Target: a transverse speed of sound of 3.864 km/s, within 0.080 km/s, among 14 crystals that contain strontium. Candidates are run one by one with MACE-MPA-0 in MACE. Known mean nearest-neighbour distance of the candidates, from earlier calculations, is listed below.

<table>
<tr><th>candidate</th><th>mean nearest-neighbour distance (Å)</th></tr>
<tr><td>SrGa3 (Cu3Au type)</td><td>3.2160</td></tr>
<tr><td>Sr2CaSe3 (P-3m1)</td><td>3.0785</td></tr>
<tr><td>Sr2ScNbO6 (P4/mmm)</td><td>2.1610</td></tr>
<tr><td>SrPbO2 (P-3m1)</td><td>2.5911</td></tr>
<tr><td>Sr2CuTeO6 (Fm-3m)</td><td>2.1444</td></tr>
<tr><td>BaSr3Cu4O8 (Cm)</td><td>2.0657</td></tr>
<tr><td>Sr2ZrNbO6 (P4/m)</td><td>2.1846</td></tr>
<tr><td>SrY4PbO8 (Amm2)</td><td>2.2958</td></tr>
<tr><td>SrVNiAs2 (I-4m2)</td><td>2.6080</td></tr>
<tr><td>SrCaSn2O6 (P4/mmm)</td><td>2.2081</td></tr>
<tr><td>Sr2TiNbO6 (P4/mmm)</td><td>2.1462</td></tr>
<tr><td>SrHfSi3O9 (P-6c2)</td><td>1.7422</td></tr>
<tr><td>Sr2ZrHfO6 (P2_1/c)</td><td>2.1918</td></tr>
<tr><td>SrCaCu2O4 (P4/mmm)</td><td>2.1128</td></tr>
</table>

The choice is guided by earlier results for crystals that contain strontium: where the mean nearest-neighbour distance is larger, the transverse speed of sound is mostly lower. The search starts with Sr2ScNbO6, which gives 4.138 km/s. Above the target. A larger mean nearest-neighbour distance is tried with SrCaSn2O6 (2.2081 Å), which gives 3.840 km/s. That matches the target of 3.864 km/s, so this is the crystal sought. The search ends after two runs.